Target: a strain normal to the plane of −1.4 % for HfTiNb2N4 (P2/m), within 0.1 %. Setting varied: biaxial strain in the (001) plane. Each run is calculated with PBE in VASP. Only the settings -1.5, -0.75, +0.75 and +1.5 % are supported for runs.

Starting at −0.75 %, the run returns 0.7 %.

The result is too high, and because a crystal that is stretched in a plane usually gets thinner across it, the search moves to +1.5 %. This run gives −1.4 %. The result matches the target −1.4 % within the tolerance, so no further runs are needed.